## A crystal of required mean nearest-neighbour distance, sought among crystals of space group Pmm2

The task is to find, among 8 crystals of space group Pmm2, one with a mean nearest-neighbour distance of 2.50 Å to within 0.03 Å. Candidates are calculated one by one with PBE in VASP 6.6.1.

The known mean atomic masses of the candidates are as follows.

```
candidate,mean atomic mass (u)
InBSbP,69.6
Cu6B2C3O3,34.8
Ga2In2As3P,78.1
Ag5AuSn2,121.7
Hf2Ti2CN3,63.3
SnPbTe2,145.3
MgHgTeSe,107.9
Co2Ni2Cu3Pd,66.5
```

Among crystals of space group Pmm2, a higher mean atomic mass has mostly gone with a larger mean nearest-neighbour distance in earlier results, and the choice is guided by this.

For Hf2Ti2CN3, the first candidate, the mean nearest-neighbour distance comes out at 2.18 Å. With the result below the target, InBSbP follows, having a mean atomic mass of 69.6 u, which is higher. Its result is 2.22 Å. The result falls short of the target. The next candidate is therefore Ga2In2As3P, whose mean atomic mass is higher at 78.1 u, and it yields 2.52 Å. The result falls within the tolerance of the target, so this is the crystal being sought.